The target is a volume per atom of 21.06 Å³ for Al3AsP2 (Imm2), with a tolerance of 0.02 Å³. Runs with LDA in VASP are made at different values of the biaxial strain in the (001) plane until it is met. No settings other than 0, +0.8, +1.6 and +2.4 % can be run.

The search begins at 0 %, which yields 20.89 Å³.

So far the value is too low. The relevant fact is that stretching a crystal usually gives it more volume. Accordingly, +1.6 % is tried next. Its result is 21.20 Å³.

The last two runs define a straight line that meets the target at roughly +0.88 %. The setting +0.8 % lies closest to this. It gives 21.05 Å³.

This result is within the tolerance. No further run is needed.